Screening crystals of four elements for formation energy

Among 10 crystals of four elements, one with a formation energy of -2.165 eV/atom, to within 0.080 eV/atom, is sought. Each candidate is calculated in turn with PBE in CP2K.

For each candidate, the volume per atom is known from earlier calculations:

| candidate | volume per atom (Å³) |
|---|---|
| Li6WSiO8 (Pm) | 11.015 |
| NaLaTi2S6 (P4/mmm) | 21.388 |
| Ba2SnPbO6 (C2/m) | 16.031 |
| CsGaRu2O6 (P4/mmm) | 13.614 |
| TaNbCN (P-6) | 11.916 |
| Li4YVO6 (C2) | 9.824 |
| ZrCo5RuGe6 (Cmm2) | 13.872 |
| Ni2Ru2Si3Ge (Pm) | 13.365 |
| KTi2BiO6 (I-42m) | 12.138 |
| TiCoNiSi2 (I-4m2) | 12.876 |

The choice among crystals of four elements is guided by earlier results. Within crystals of four elements, a larger volume per atom mostly comes with a higher formation energy.

The first candidate is TaNbCN, with a formation energy of -0.764 eV/atom.

With the value too high, the next candidate is Li4YVO6, with a smaller volume per atom (9.824 Å³). It yields -2.440 eV/atom.

By a straight line through the two latest results, the target lies near a volume per atom of 10.167 Å³. The nearest remaining candidate is Li6WSiO8, with 11.015 Å³, which gives -2.352 eV/atom.

Expected range for the volume per atom: 11.015 Å³ to 11.916 Å³, from the results so far and the search rule. Target: -2.165 eV/atom. No untried candidate falls inside this range. Nearest computed value: -2.352 eV/atom, for Li6WSiO8.